We are looking for a crystal with a lattice parameter c of 10.219 Å, within 0.070 Å, among 14 crystals of space group F222. The lattice parameter c of each candidate is calculated with PBE in GPAW, one by one. The mean atomic mass of every candidate is already known:

| candidate | mean atomic mass (u) |
|---|---|
| TiAl4W | 57 |
| VSiGe | 51 |
| HfNbSi4 | 64 |
| ZrNbSi4 | 49 |
| ZnCdBi4 | 169 |
| ZrNiSi2Ge2 | 59 |
| TiNbGe4 | 72 |
| TiVSi2Ge2 | 50 |
| Cd2CuAuPb2 | 150 |
| Sc2Ta2GaAs | 99 |
| TiWSi4 | 57 |
| TiMoSi2Ge2 | 58 |
| VNiSi2Ge2 | 52 |
| TiTaGe4 | 87 |

The choice is guided by a pattern seen earlier in crystals of space group F222. Those whose mean atomic mass is higher mostly have a larger lattice parameter c.

Our first calculation, for TiMoSi2Ge2, gives 8.662 Å. Since the value falls short, we look for a higher mean atomic mass and choose Sc2Ta2GaAs, with 99 u. Its result is 9.311 Å. The last two results, joined by a straight line, reach the target at a mean atomic mass of about 156 u. Among the remaining crystals, Cd2CuAuPb2 is nearest with 150 u, giving 10.228 Å. With this result, the search is over: this is the crystal we wanted, found after three runs.